We want the biaxial strain in the (0001) plane at which Ga2BAs3 (P3m1) has a volume per atom of 19.896 Å³. A tolerance of 0.050 Å³ is allowed. The runs use PBEsol in VASP 6.6.1. The setting is limited to a fixed set. It can take -1, 0, +1 and +2 %, and nothing in between.

We start at 0 %. The result is 19.593 Å³.

The current result is too low. We know that stretching a crystal usually gives it more volume. So we move to +1 %. The result there is 19.907 Å³. This is within the tolerance. The search ends after two runs.